For SiGe (P3m1), the strain along [0001] under uniaxial stress is varied until the maximum zone-centre phonon frequency without LO shift reaches 475.47 cm⁻¹, within 0.70 cm⁻¹. Each value comes from PBEsol in GPAW. Only the settings -2, -1, 0, +1 and +2 % are available for runs.

At +1 %, the calculation gives 473.65 cm⁻¹.

The result lies below the target. To find the direction, a second run at 0 % follows, giving 475.60 cm⁻¹. This is within the tolerance, so the search ends.